## Adjusting biaxial strain in the (001) plane to reach a target in-plane stress in CaF2 (fluorite)

For CaF2 (fluorite), the biaxial strain in the (001) plane is varied until the in-plane stress comes to -1.69 GPa within 0.20 GPa, with each run calculated by PBE in GPAW. At present, the calculations can be carried out at -1, -0.5, +0.5 and +1 % only.

The search begins at +1 %, which gives 1.68 GPa. The value so far is too high. Because more stretching needs more tensile stress, the next run uses +0.5 %, which gives 0.86 GPa. Using a straight line through the two latest results gives about -1.05 %, and the run at -1 %, the nearest setting, gives -1.77 GPa. Here the result falls within the tolerance around the target -1.69 GPa, and the search ends.